Target: a mean nearest-neighbour distance of 2.168 Å, within 0.020 Å. Candidates: 11 crystals of space group R32. Each is calculated in turn with MACE-MPA-0, using MACE.

Already known for every candidate is its mean atomic mass:

| candidate | mean atomic mass (u) |
|---|---|
| BaY2HfO6 | 58.96 |
| Ta2NbN3 | 82.80 |
| Zr3CN | 59.94 |
| LaSc2InO6 | 43.96 |
| NaSr6LiIr2O12 | 51.46 |
| NaLiTa2O6 | 48.78 |
| RbLiNb2O6 | 37.42 |
| SrSc2NbO6 | 36.64 |
| Ta3Nb3Si2 | 109.72 |
| CuSiO3 | 27.93 |
| SrGeSe3 | 79.43 |

Since earlier results for crystals of space group R32 mostly pair a higher mean atomic mass with a larger mean nearest-neighbour distance, the search is guided by the mean atomic mass.

The search starts with LaSc2InO6, which gives 2.111 Å. Too low, so next a crystal with a higher mean atomic mass: NaLiTa2O6, at 48.78 u. It gives 2.041 Å. Against the rule of thumb, the result for NaLiTa2O6 lies further from the target. Mean atomic mass alone does not decide the outcome, and the search goes on. Since the value is too low, the next candidate has a higher mean atomic mass: Zr3CN, with 59.94 u. Result: 2.294 Å. A straight line through the last two results puts the target at a mean atomic mass of about 54.38 u. Of those left, NaSr6LiIr2O12 (51.46 u) is nearest and gives 2.179 Å. This matches the target of 2.168 Å, so this crystal is the one sought. The search ends after four runs.